Among crystals of space group I4/mmm, one with the right net spin moment per atom

To find which of 15 crystals of space group I4/mmm reaches a net spin moment per atom of 0.546 μB, to within 0.050 μB, the candidates go through PBEsol calculations in SIESTA 5.4.2 one at a time. All geometries had first been relaxed with r2SCAN, a different method from the one used here.

Earlier calculations supply one number per candidate, the density of states near the Fermi level:

| candidate | DOS within 0.2 eV of the Fermi level (states/eV per atom) |
|---|---|
| MnCo5Pd2 | 1.07 |
| Y2NiO4 | 0.22 |
| Ba2Fe2Se2Cl2O | 0.40 |
| Sr2VO4 | 0.32 |
| Ba2Fe2Se2Br2O | 0.53 |
| Sc2NiO4 | 0.20 |
| In2NiO4 | 0.23 |
| Fe2NiPt5 | 1.00 |
| Ba2Fe2Se2OF2 | 0.34 |
| La2NiO4 | 0.23 |
| Fe2CoPt5 | 0.81 |
| CrIn2F4 | 0.30 |
| Fe2PdPt5 | 1.08 |
| In2FeF4 | 0.73 |
| Ba2Fe2H2Se2O | 0.34 |

A pattern from earlier results for crystals of space group I4/mmm helps here: those whose density of states near the Fermi level is higher mostly have a net spin moment per atom that is larger.

Calculated first, In2NiO4 yields a net spin moment per atom of 0.089 μB. The value is below the target, so the next choice is Ba2Fe2Se2Br2O, with a higher density of states near the Fermi level of 0.53 states/eV per atom, and it gives 0.871 μB. A straight line through the last two results puts the target at a density of states near the Fermi level of about 0.41 states/eV per atom. Of the crystals left, Ba2Fe2Se2Cl2O comes nearest, at 0.40 states/eV per atom, and gives 0.889 μB. The value for Ba2Fe2Se2Cl2O moves the wrong way, showing that more than density of states near the Fermi level matters. The search carries on. Since the result is too high, the search turns to CrIn2F4, whose density of states near the Fermi level is lower at 0.30 states/eV per atom. Its result is 0.533 μB. That matches the target of 0.546 μB within the tolerance, so the search ends with this crystal.